### Share of Ba replaced by Sr as a means of adjusting the density of Ba4BiSb (I4mm)

We sought the share of Ba replaced by Sr at which the density of Ba4BiSb (I4mm) reaches 5.413 g/cm³, within 0.030 g/cm³, using PBEsol calculations in VASP. The calculations are limited to 0, 25, 50, 75 and 100 %.

The first run, at 100 %, gave 5.083 g/cm³.

At the end of the range, the first run fell short of the target. This leaves only settings on one side as candidates. We therefore turn to 50 %. It gives 5.397 g/cm³.

This lies within the tolerance of the target value. No further runs are needed.